The aim is to establish, by PET-OMAD-S calculations in UPET, the biaxial strain in the (001) plane at which the minimum optical phonon frequency of Ba2ZrS4 (I4/mmm) equals 54.4 cm⁻¹ to within 0.7 cm⁻¹. Runs are limited to -1, -0.5, 0, +0.5 and +1 %, and no intermediate settings are available.

The initial run was made at +0.5 % and gave 41.1 cm⁻¹. The result falls short of the target, but one run cannot show the trend. A second run at −0.5 % gives 54.3 cm⁻¹. That is within tolerance. The required setting is −0.5 %, giving 54.3 cm⁻¹ against a target of 54.4 cm⁻¹, found in two runs.